### Finding the pressure that gives LiTa2AgO6 (Cmmm) a chosen band gap

The aim is to find the pressure at which LiTa2AgO6 (Cmmm) has a band gap of 1.368 eV, within 0.010 eV. The runs were made with PBE in VASP. The choice is limited to 0, 3, 6 and 12 GPa, since these are the only settings at which runs can be made.

At 0 GPa, the first run yields 1.650 eV. The first run used a setting at one end of the available range, and its result was too high. Only settings on one side of it remain, so the next run uses 3 GPa, which gives 1.567 eV. Following a straight line through the last two runs, the target lies near 10.2 GPa. The next run uses 12 GPa, the nearest setting, and gives 1.373 eV. This is within the tolerance of the target, so the search ends after three runs.